Target maximum atomic spin moment among crystals of space group C2/m that contain palladium

Goal: a maximum atomic spin moment of 0.72 μB, within 0.08 μB, among 10 crystals of space group C2/m that contain palladium. One candidate per run, calculated with PBEsol in GPAW 26.7.0.

Earlier calculations give the density of states near the Fermi level of each candidate:

| candidate | DOS within 0.2 eV of the Fermi level (states/eV per atom) |
|---|---|
| CoPd | 1.127 |
| Fe3Pd | 0.962 |
| Co6Pd | 1.041 |
| MnCoPd2 | 0.970 |
| Co5Pd3 | 1.001 |
| Co5Pd2 | 1.034 |
| Ni2PdPt | 1.487 |
| Co3Pd2 | 0.928 |
| FeCo2Pd2 | 0.953 |
| Ni3Pd | 1.575 |

In earlier results on crystals of space group C2/m that contain palladium, densities of states near the Fermi level and maximum atomic spin moments mostly move in opposite directions, a higher density of states near the Fermi level going with a smaller maximum atomic spin moment. The search relies on this.

1. First, FeCo2Pd2 is calculated. Its maximum atomic spin moment is 2.82 μB.
2. The result lies above the target, so the search moves to a higher density of states near the Fermi level. Ni3Pd, at 1.575 states/eV per atom, gives 0.76 μB.

This crystal is the one sought, and the search ends.